Calculations with r2SCAN, performed with the unnamed plane-wave code, are used to establish at which thickness of a film with (10-10) faces the minimum direct gap of CdSe (wurtzite) comes to 1.478 eV within 0.020 eV. Prior to these calculations, the structures had been relaxed with PBEsol. The settings open to calculation are restricted to 7.4, 11.2, 14.9 and 18.6 Å.

The search is begun at 11.2 Å, where 1.593 eV is obtained. The result lies above the target, and one run does not indicate the direction of change. A second run is therefore made at 18.6 Å, giving 1.409 eV. The results at 11.2 Å and 18.6 Å bracket the target. A run is therefore made at 14.9 Å, between them, and yields 1.484 eV. This is within the tolerance, and the search ends.